Which biaxial strain in the (0001) plane gives Ga2TeSe (R3m) the right maximum zone-centre phonon frequency without LO shift

Here we're looking for the biaxial strain in the (0001) plane that gives Ga2TeSe (R3m) a maximum zone-centre phonon frequency without LO shift of 290 cm⁻¹, within 1 cm⁻¹. The calculations are done with rev-vdW-DF2 in VASP. The runs are limited to -3.6, -2.4, -1.2 and 0 %, with nothing in between.

We start at −3.6 % and get 295 cm⁻¹. Here the first run already used the outermost setting and landed too high. With only one side left to try, we take −2.4 %, and the result is 291 cm⁻¹. That's within the tolerance of the target, so we can stop here.